Picking a crystal from crystals that contain oxygen by its maximum atomic spin moment

I looked for a crystal among 12 crystals that contain oxygen with a maximum atomic spin moment of 4.04 μB, give or take 0.10 μB. Each candidate was calculated in turn with r2SCAN in the unnamed plane-wave code. Earlier calculations already give the density of states near the Fermi level for all candidates. Here they are:

\begin{tabular}{lrr}
\hline
candidate & structure & DOS within 0.2 eV of the Fermi level (states/eV per atom) \\
\hline
Ti2NbPbO6 & P4/mmm & 0.304 \\
PrO2 & fluorite & 1.584 \\
RuPbO3 & cubic perovskite & 0.275 \\
Ca2Cr2O5 & P4/mmm & 0.290 \\
MgCd2CoO4 & P3m1 & 0.147 \\
CaRh2O6 & P-31m & 0.467 \\
KTi2FeO6 & P4/mmm & 0.104 \\
ZnCuO2 & P-6m2 & 0.246 \\
SrLuFe2O5 & P4/mmm & 0.226 \\
CdCu2SnO4 & P-3m1 & 0.342 \\
VPb2O4 & I4/mmm & 0.228 \\
Ba2RuSnO6 & Fm-3m & 0.472 \\
\hline
\end{tabular}

Earlier results for crystals that contain oxygen show that those with a higher density of states near the Fermi level mostly have a smaller maximum atomic spin moment. I used this to guide the choice.

I started with MgCd2CoO4, which gives 2.44 μB.

To bring the value up I chose KTi2FeO6, with a lower density of states near the Fermi level (0.104 states/eV per atom). It gives 3.99 μB.

This crystal fits the target within the tolerance, and I stopped the search after two runs.